This search looks for the pressure that brings the minimum direct gap of HfO2 (fluorite) to 5.56 eV. A deviation of up to 0.01 eV is accepted. All runs use HSE06 in VASP. All calculations start from structures that PBE had already relaxed. Runs were possible only at the settings 0, 4, 8 and 12 GPa.

The first run, at 4 GPa, gives 5.47 eV. This is too low. One run does not show which direction to go, so a second run is made at 8 GPa. It gives 5.52 eV. By a linear estimate, the target lies at roughly 11.2 GPa. The run is made at 12 GPa, the nearest available setting. It returns 5.56 eV. The result falls within the tolerance. In total, the search took three runs.

The table below lists all runs described above, in the order in which they were made.

| pressure (GPa) | minimum direct gap (eV) |
|---|---|
| 4 | 5.47 |
| 8 | 5.52 |
| 12 | 5.56 |